### Searching over pressure for a target minimum direct gap in GaInN2 (R-3m)

I looked for the pressure at which GaInN2 (R-3m) has a minimum direct gap of 1.94 eV, allowing 0.03 eV either way, and used HSE06@PBE in GPAW for every run. Before these calculations, the crystal structures were relaxed with PBEsol. The available settings are 0, 4, 8 and 16 GPa. No runs are possible between or beyond these values.

The search began at 0 GPa, with a result of 1.66 eV. The first run, made at the limit of the available settings, produced a value that was too low. All remaining candidates therefore lay on one side of it, and of these I took 4 GPa, which gave 1.80 eV. A linear estimate from the last two runs points to about 8.0 GPa. I used 8 GPa, the closest available setting, and it gave 1.93 eV. Since this lies within the tolerance, no further runs were needed. The search took three runs in total.